Among 10 crystals of space group Amm2, one is sought whose volume per atom equals 15.6 Å³ within 0.2 Å³. The candidates are calculated one after the other with PBEsol in VASP 6.6.1.

The table below lists the mean atomic mass of each candidate, which is already known.

| candidate | mean atomic mass (u) |
|---|---|
| AgGaS2 | 60.43 |
| B4SbP3 | 32.24 |
| Ta3Nb3Zn4 | 108.31 |
| Hf2Al3Au3 | 128.60 |
| Cd2Ag2AsPO8 | 48.17 |
| TaNb5P6 | 69.28 |
| AlGa7Au4 | 108.58 |
| Cs2PdBr3Cl | 92.49 |
| Ba2Zr4SnPbO12 | 57.87 |
| TaW2O8 | 61.51 |

Since earlier results for crystals of space group Amm2 show that a higher mean atomic mass mostly accompanies a larger volume per atom, this relation serves as a guide in choosing among the candidates. Starting with TaW2O8, the calculated volume per atom is 11.6 Å³. As the value falls short of the target, the next candidate should have a higher mean atomic mass. This is TaNb5P6, at 69.28 u, which gives 15.6 Å³. This crystal therefore satisfies the condition, and the search ends after two runs.